Choosing the biaxial strain in the (100) plane for a set volume per atom in MgZnO2 (P-4m2)

This search looks for the biaxial strain in the (100) plane that gives MgZnO2 (P-4m2) a volume per atom of 12.279 Å³ ± 0.020 Å³. The runs are made with PBE in VASP 6.6.1. Results can be obtained at -1.6, -0.8, 0, +0.8 and +1.6 % only.

A first calculation at -0.8 % yields 12.151 Å³. So far the value is too low. It is known that stretching a crystal usually gives it more volume. This points to +0.8 % as the next setting. The result is 12.383 Å³. A linear estimate from the last two runs puts the target at about +0.08 %. The closest setting on offer is 0 %. It gives 12.266 Å³. This is within the tolerance of the target. The search ends with three runs in total.